**Finding the biaxial strain in the (100) plane at which WSnTe2S2 (Imm2) reaches a target strain normal to the plane**

The strain normal to the plane of WSnTe2S2 (Imm2) depends on the biaxial strain in the (100) plane. Using PBEsol in VASP, we search for the setting that brings it to −0.15 %, within 0.04 %. Runs are available at -1, -0.5, +0.5 and +1 % and at no other settings.

We begin at +1 % and obtain −0.33 %.

Because the current value is too low and a crystal that is stretched in a plane usually gets thinner across it, the setting is moved accordingly. The run at −0.5 % gives 0.17 %.

According to a straight line through the last two points, the target lies at roughly +0.46 %. At +0.5 %, the nearest available setting, the value is −0.17 %.

With this value the target of −0.15 % is met within the tolerance, and the search is finished.